The aim is to find which of 9 crystals that contain copper has a Grüneisen parameter of 1.19, to within 0.04. The Grüneisen parameter is calculated with PBEsol in VASP 6.6.1, one candidate at a time. Earlier calculations provide the bulk modulus of every candidate, as listed in the following table.

```
candidate	structure	bulk modulus (GPa)
MgCuSb	half-Heusler	74.84
Li3Cu	Cu3Au type	28.02
LiCu2Si	Heusler	118.04
Al2NiCu	P-6m2	136.67
MgCuPdSn	F-43m	110.56
LiCu	P4/mmm	61.38
K3Cu3P2	R-3m	30.69
Cu2HgSiTe4	I-42m	56.25
AlNiCu	P3m1	150.29
```

Among crystals that contain copper, a higher bulk modulus has mostly gone with a larger Grüneisen parameter in earlier results, and the choice of candidates is guided by this. Beginning with K3Cu3P2, the result is 1.48. The result is above the target, which points to a crystal with a lower bulk modulus. Li3Cu, whose bulk modulus is 28.02 GPa, gives 1.18. Being within the tolerance, this crystal satisfies the search, and no further candidates are examined.